Among 13 crystals of space group Pm, we looked for a band gap of 3.310 eV, within 0.100 eV. The band gap was computed with HSE06 in VASP for one candidate at a time. Structural relaxation had been done with r2SCAN before these calculations. The table gives the mean atomic mass, known beforehand for all candidates.

| candidate | mean atomic mass (u) |
|---|---|
| Mg2Zn5CdO8 | 38.5 |
| Si7Pb | 50.5 |
| Sc3Al3B2N8 | 21.8 |
| Si3Ge5 | 55.9 |
| Mg2ZnNiO4 | 29.6 |
| GaIn2BSb4 | 99.7 |
| AlIn2Sb3 | 103.7 |
| Ga2InBAs4 | 70.6 |
| HfTi2SiO8 | 35.9 |
| Si2GeSnO8 | 31.3 |
| TaNbAs2 | 105.9 |
| ZrHfTa2O8 | 63.3 |
| In2AsP | 83.9 |

Earlier results for crystals of space group Pm show that those with a higher mean atomic mass mostly have a smaller band gap. We used this to guide the choice.

Si2GeSnO8 was calculated first. It gives 4.332 eV. To lower the result, we chose Si7Pb, whose mean atomic mass is higher (50.5 u). This gives 0.000 eV. A linear estimate places the target near a mean atomic mass of 35.8 u. The closest remaining candidate is HfTi2SiO8, with 35.9 u, which gives 3.342 eV. The result lies within the tolerance. This crystal is the one sought for a target of 3.310 eV, found after three runs.